For 10 crystals of four elements, the band gap is not yet known. The crystal that reaches 4.369 eV, within 0.100 eV, is located by calculating the candidates successively with r2SCAN0 in VASP 6.6.1. Structural relaxation preceded these calculations and was carried out with PBEsol.

As a guide, the table below gives the mean atomic mass, which is known for every candidate:

| candidate | structure | mean atomic mass (u) |
|---|---|---|
| ZrTiPb2O6 | P4mm | 64.9 |
| Cs6CuAuO2 | P-6m2 | 109.0 |
| AlInAsP | Pmm2 | 61.9 |
| Sc2AlGaSe6 | R3 | 66.0 |
| SnPb4Te4Se | R3m | 153.7 |
| LiMnPO4 | P-42c | 22.4 |
| Ga3In3AsP5 | Cm | 65.3 |
| ScGaCu2O4 | P-3m1 | 38.2 |
| TiZn2SnO6 | R3 | 39.3 |
| BaSrTi2O6 | P4mm | 41.7 |

The choice follows a trend seen in earlier results for crystals of four elements, in which a higher mean atomic mass mostly goes with a smaller band gap. For Sc2AlGaSe6, the first candidate, the calculation yields 2.656 eV. A lower mean atomic mass is called for, as the last value was too low. For LiMnPO4, with a mean atomic mass of 22.4 u, the calculation gives 5.574 eV. According to a linear estimate, a mean atomic mass of approximately 40.4 u should meet the target. The nearest of the remaining crystals is TiZn2SnO6, whose mean atomic mass is 39.3 u, and the calculation gives 5.475 eV. As the result exceeds the target, the next candidate should have a higher mean atomic mass. Ga3In3AsP5, with 65.3 u, gives 2.437 eV. A straight line through the preceding two results points to a mean atomic mass of about 48.8 u. The candidate nearest this value is BaSrTi2O6 (41.7 u), for which 4.325 eV is obtained. This value agrees with the target of 4.369 eV within the tolerance, so this crystal is the one sought.